This section asks which biaxial strain in the (001) plane gives AlIn3P4 (P-43m) a volume per atom of 24.34 Å³, within 0.05 Å³, and answers it with WC calculations in GPAW. Calculations can be done at -2.4, -1.2, 0, +1.2 and +2.4 % and at no other setting.

A first calculation at +1.2 % yields 24.20 Å³.

It is known that stretching a crystal usually gives it more volume. With the current value too low, the search continues at +2.4 %, which yields 24.43 Å³. The results for the adjacent settings +1.2 % and +2.4 % enclose 24.34 Å³, yet each lies outside the tolerance. The closest result belongs to +2.4 % and amounts to 24.43 Å³. Joining the two results by a straight line gives an estimate of about +1.9 % for the target.